The aim here is to find the biaxial strain in the (100) plane at which the volume per atom of ZrPtS4 (P2/m) reaches 20.530 Å³, to within 0.040 Å³. This was done with calculations using r2SCAN+D3(BJ)-ATM in the unnamed code. In practice, runs were possible at the following settings and no others: -1.6, -0.8, 0, +0.8 and +1.6 %.

Starting at -0.8 % gives a value of 20.703 Å³. It is known that stretching a crystal usually gives it more volume. As the result up to this point was too high, this pointed towards -1.6 %, which gave 20.505 Å³. Since this is within the tolerance, the search stopped at this point, having taken two runs.